Among 10 crystals of space group P-6m2, which one reaches a maximum zone-centre phonon frequency without LO shift of 382.89 cm⁻¹, within 20.00 cm⁻¹? Candidates are calculated one by one with PBEsol in VASP 6.6.1. For each candidate, the bulk modulus is available from earlier calculations:

| candidate | bulk modulus (GPa) |
|---|---|
| BaCdPt | 52 |
| Al2CuPt | 147 |
| Al2NiCu | 137 |
| NiRh3 | 274 |
| K2Be2SbAs | 37 |
| ZrTaN2 | 309 |
| Cu2SnBi | 87 |
| Ta4NbP5 | 213 |
| Ta2AsP | 202 |
| Nb2Mo3N5 | 361 |

For crystals of space group P-6m2, earlier results suggest that a higher bulk modulus usually comes with a higher maximum zone-centre phonon frequency without LO shift, so the choice follows that trend. Starting with Cu2SnBi, the result is 210.32 cm⁻¹. To bring the value up, Ta2AsP is next, as its bulk modulus is higher (202 GPa). The result is 380.60 cm⁻¹. This crystal matches 382.89 cm⁻¹ within tolerance, which ends the search.